# Adjustment of pressure to reach a set lattice parameter a for HgSnPb3S5 (I4mm)

This search determined the pressure at which the lattice parameter a of HgSnPb3S5 (I4mm) equalled 4.1126 Å within 0.0050 Å, using PBEsol in VASP. The available settings were limited to 0, 1, 2 and 4 GPa, and no runs were made at other values.

The first run, at 0 GPa, gave 4.1217 Å.

It was known that pressure usually shortens the lattice parameters. As the value was too high, 2 GPa was chosen next, and it gave 4.0762 Å.

With the target between the values found at 0 GPa and 2 GPa, a run at 1 GPa, within that range, followed and gave 4.0984 Å.

The search ended without a matching setting. Between 0 GPa and 1 GPa, which were adjacent, the results bracketed 4.1126 Å without either lying within the tolerance. The nearest value, 4.1217 Å, belonged to 0 GPa. A straight line through both results crossed 4.1126 Å near 0.4 GPa.